The biaxial strain in the (110) plane is varied until the calculated mean nearest-neighbour distance of Sr3Ru2O7 (I4/mmm) comes within 0.01 Å of 2.09 Å. All runs use r2SCAN in the unnamed plane-wave code. Runs are restricted to the settings -2, -1, 0, +1 and +2 %.

The first run, at 0 %, gives 2.12 Å. At this stage the result was too high. It is known that stretching a crystal usually moves its atoms apart. Accordingly, the search moved to −2 %, where the calculated value was 2.09 Å. The run at −2 % gives 2.09 Å, which meets the target. In total, two runs were made.